**Tuning the band gap of Mg2SiSnO6 (R3) by biaxial strain in the (0001) plane**

Calculations with PBEsol+D3(BJ) in the unnamed code are used to find the biaxial strain in the (0001) plane that brings the band gap of Mg2SiSnO6 (R3) to 3.7 eV, within 0.1 eV. Calculations can be done at -1.5, 0, +1.5 and +3 % and at no other setting.

At −1.5 %, the first run gives 3.9 eV. A value that is too high at the outermost setting leaves a single direction open. The search therefore continues with +1.5 % and obtains 3.4 eV.

A straight line through the last two runs reaches the target at about −0.3 %. The nearest setting available is 0 %, which gives 3.6 eV. With this value the target of 3.7 eV is met, and no further run is needed.